# Search over strain along [001] under uniaxial stress for a target mean nearest-neighbour distance in In4Cu (I4/mmm)

We want to know the strain along [001] under uniaxial stress at which In4Cu (I4/mmm) has a mean nearest-neighbour distance of 3.031 Å, to within 0.001 Å. The runs below were done with PBE in VASP. Keep in mind that runs exist for 0, +1, +2 and +3 % only.

A first calculation at 0 % yields 3.047 Å.

The first run was made at an extreme setting, and the result was above the target. Only one side of the range is left to try. With +1 % the value is 3.042 Å.

From a linear estimate based on the last two runs, the target should lie at about +3.2 %. Running at +3 %, the closest available setting, gives 3.032 Å.

This meets the target within the tolerance. In total the search took three runs.